Choice of pressure for a target lattice parameter a of NaLaSn2O6 (Fm-3m)

Target: a lattice parameter a of 8.10 Å for NaLaSn2O6 (Fm-3m), within 0.01 Å. The pressure is varied, and each run is calculated with SevenNet-l3i5 in SevenNet. Calculations are available only at 0, 2.5, 5 and 10 GPa.

At 0 GPa, the first run yields 8.14 Å. Because pressure usually shortens the lattice parameters, a value that is too high points to the next setting, 5 GPa. It gives 8.06 Å.

A straight line through the last two runs reaches the target at about 2.5 GPa. The nearest available setting, 2.5 GPa, gives 8.10 Å. The result is within tolerance, which ends the search after three runs.

All runs described above, in the order performed:

<table>
<tr><th>pressure (GPa)</th><th>a (Å)</th></tr>
<tr><td>0</td><td>8.14</td></tr>
<tr><td>5</td><td>8.06</td></tr>
<tr><td>2.5</td><td>8.10</td></tr>
</table>